For Ba2CaMoO6 (Fm-3m), where does the density hit 5.727 g/cm³, to within 0.030 g/cm³, as we vary the biaxial strain in the (001) plane? We find out with SCAN in VASP. Keep in mind, though, that runs are possible at -3, -1.5, 0, +1.5 and +3 % and nowhere in between.

We start at -1.5 %, which gives 5.837 g/cm³. What we have so far is too high. Physics helps here: stretching a crystal usually lowers its density. Following that, the next setting is +1.5 %, and it gives 5.583 g/cm³. A straight line through the last two runs reaches the target at about -0.2 %. The nearest setting we can use is 0 %, and it gives 5.708 g/cm³. This lands close enough to 5.727 g/cm³, so we are done after three runs.